Target: a shear modulus of 13.66 GPa, within 2.00 GPa. Candidates: 11 crystals of space group Cmcm that contain oxygen. Each is calculated in turn with MACE-MPA-0 in MACE 0.3.16. From earlier calculations, the candidates have the following values of volume per atom.

```
candidate  volume per atom (Å³)
LiTaO3                   14.780
MgVO3                    14.604
BaCdSO                   22.453
VZnO3                    14.691
MgTeO4                   13.756
Ti2As2O                  23.999
MgSeO4                   12.819
CdAgAsO4                 14.233
Al2SnO5                  11.284
BaZr2SnO6                15.356
CeNO4                    17.278
```

For crystals of space group Cmcm that contain oxygen, earlier results indicate that the shear modulus is mostly lower where the volume per atom is larger. The search uses this to decide which candidate to try. First candidate: CeNO4, with 19.42 GPa. That is too high. So the next candidate has a larger volume per atom: BaCdSO, with 22.453 Å³. It gives 18.83 GPa. Above the target. A larger volume per atom is needed, so Ti2As2O comes next, with 23.999 Å³. Its result is 14.91 GPa. This is the crystal searched for. The search ends.